Which of these 14 crystals of two elements has a density of 1.6 g/cm³, give or take 0.4 g/cm³? One candidate at a time, r2SCAN calculations in the unnamed code answer that. Already known for every crystal is the mean atomic mass, given in the table below.

| candidate | structure | mean atomic mass (u) |
|---|---|---|
| TiPd7 | Fm-3m | 99.1 |
| LaTe | NiAs type | 133.3 |
| Cs3Bi | Fm-3m | 151.9 |
| In6Pt | P4/mmm | 126.3 |
| HgTe | P3_221 | 164.1 |
| LiO | P4_2/mmc | 11.5 |
| InMo3 | P4/mmm | 100.7 |
| SiSn | wurtzite | 73.4 |
| NiF2 | rutile | 32.2 |
| Li3Y | Fm-3m | 27.4 |
| BaAs | P-6m2 | 106.1 |
| GaSe | P6_3/mmc | 74.3 |
| Sn5C3 | P-43m | 78.7 |
| W2Mo3 | Fmmm | 131.1 |

To pick the next candidate, it helps that earlier results for crystals of two elements show the density mostly rising with the mean atomic mass: a higher mean atomic mass tends to mean a higher density. I began with W2Mo3 and got a density of 13.8 g/cm³. To bring the value down, LiO is next, as its mean atomic mass is lower (11.5 u). The result is 1.8 g/cm³. With that, the search is over, since this crystal meets the target within tolerance.